# Search for the share of As replaced by Sb that yields a target Debye temperature in AlAs (zinc blende)

The share of As replaced by Sb at which the Debye temperature of AlAs (zinc blende) reaches 389 K, within 7 K, is determined from r2SCAN calculations performed with VASP 6.6.1. No settings other than 0, 25, 50, 75 and 100 % were available for the calculations.

At 100 %, a value of 297 K is obtained.

The value from the first run at an extreme setting was found to be too low, which left settings on one side only. 75 % was taken next and gave 319 K.

The previous step brought the value closer to the target without reaching it. Continuing to 50 % gives 343 K.

A linear estimate from the last two runs places the target near 2 %, so the closest available setting, 0 %, is used next and yields 407 K.

Linear estimation based on the last two runs gives a setting of about 14 %. The run at 25 %, the closest available, results in 373 K.

No setting meets the tolerance. The neighbouring settings 0 % and 25 % give results either side of the target of 389 K, but neither lies close enough. The nearer is 25 %, with 373 K, and a straight line between the two results reaches 389 K at about 13 %.